Using PBE+D3(BJ) in Quantum ESPRESSO, we calculate the band gap of 10 crystals that contain oxygen one after the other until one of them comes within 0.20 eV of 1.10 eV. We took the structures as relaxed with PBEsol and did not relax them again.

The table below lists the mean atomic mass of each candidate, which is already known.

| candidate | structure | mean atomic mass (u) |
|---|---|---|
| Si3GeO8 | C2 | 23.74 |
| SiO2 | P4_12_12 | 20.03 |
| Mg2SiO4 | spinel | 20.10 |
| Ca4Bi2O | I4/mmm | 84.90 |
| CaZnO2 | C2/m | 34.36 |
| CuBiC2O6 | R-3 | 39.25 |
| KCuO2 | Cmcm | 33.66 |
| Bi2O3 | P-42_1c | 93.19 |
| SiO2 | P6_222 | 20.03 |
| Au2GeCO | Amm2 | 98.92 |

In crystals that contain oxygen, as earlier results show, the band gap mostly decreases as the mean atomic mass becomes higher. This served as our guide in the search.

Our first candidate, Au2GeCO, gives a band gap of 0.00 eV. To bring the value up, we take Ca4Bi2O, which has a lower mean atomic mass (84.90 u). This gives 0.76 eV. The result is below the target. We therefore pick CuBiC2O6, whose mean atomic mass is lower at 39.25 u, and obtain 1.09 eV. This crystal therefore meets the requirement, which completes the search after three runs.